**Basal-plane lattice thermal conductivity at 300 K of GeC (wurtzite) as a function of pressure**

Calculations with UPET at the PET-OMAD-S+D3(BJ) level are used to find the pressure at which GeC (wurtzite) has a basal-plane lattice thermal conductivity at 300 K of 298 W/(m K) ± 2 W/(m K). Runs exist for 0, 1.5, 3 and 4.5 GPa only. Other settings are not covered.

Starting value: 286 W/(m K) at 3 GPa.

Since the result falls short of the target and one run cannot show the trend, 4.5 GPa is tried next. Result: 297 W/(m K).

This is within the tolerance, and the search ends.